**Finding the biaxial strain in the (010) plane that gives ScGaO3 (C2/m) a chosen in-plane stress**

The biaxial strain in the (010) plane is varied for ScGaO3 (C2/m). The aim is an in-plane stress of −6.449 GPa, with a tolerance of 0.700 GPa. UPET 0.3.1 computes each run with PET-OMat-S. Only the following settings can be computed: -2.4, -1.2, +1.2 and +2.4 %.

The first run is at +1.2 %. It gives 3.259 GPa. The value so far is too high. We know that more stretching needs more tensile stress. The next setting is therefore −2.4 %. It gives −6.812 GPa. The target of −6.449 GPa is met within the tolerance. The search stops here. An interpolation between the runs puts exactly −6.449 GPa at about −2.27 %.